For Cu2ZnSnS4 (I-42m), the strain along [001] under uniaxial stress is varied until the volume per atom reaches 19.140 Å³ within 0.007 Å³. Each run is an LDA calculation in SIESTA. The data set covers -1.6, -0.8, 0, +0.8 and +1.6 % and no intermediate settings.

A first calculation at -1.6 % yields 19.126 Å³.

So far the result is too low, and stretching a crystal usually gives it more volume. This points to -0.8 % as the next setting. It gives 19.160 Å³. Between -1.6 % and -0.8 %, two neighbouring settings, the results bracket 19.140 Å³, but neither is within the tolerance. -1.6 % is the nearer of the pair and gives 19.126 Å³. Drawing a straight line between the two results suggests that the target would be reached at about -1.27 %.